Which pressure brings the volume per atom of ScB2 (P6/mmm) to 9.318 Å³? We accept anything within 0.020 Å³. To find out, we run LDA in SIESTA 5.4.2. Nothing between the listed points is computed. The available settings are 0, 3, 6 and 12 GPa.

The search begins at 12 GPa, which gives 9.092 Å³.

The value came out too low. What we know is that pressure lowers the volume per atom. So 6 GPa is the sensible next step. It gives 9.319 Å³. That is close enough to the target. The search took two runs.